### GaSb (zinc blende): control of the density by variation of the biaxial strain in the (001) plane

For GaSb (zinc blende), the biaxial strain in the (001) plane is sought at which a density of 5.62 g/cm³ is obtained, with a tolerance of 0.01 g/cm³. All runs were carried out with PET-MAD-S 1.6 in UPET. The settings accessible to the calculations are restricted to -2, -1, 0, +1 and +2 %.

Starting at +2 %, the calculation yields 5.39 g/cm³. Because stretching a crystal usually lowers its density, and the current value is too low, the search was moved to 0 %. There, 5.50 g/cm³ was obtained. A linear estimate from the last two runs places the target at about −2.2 %. The calculation is therefore performed at −2 %, the closest available setting, and yields 5.62 g/cm³. This result meets the target within the tolerance. The search was accordingly concluded, three runs having been made in all.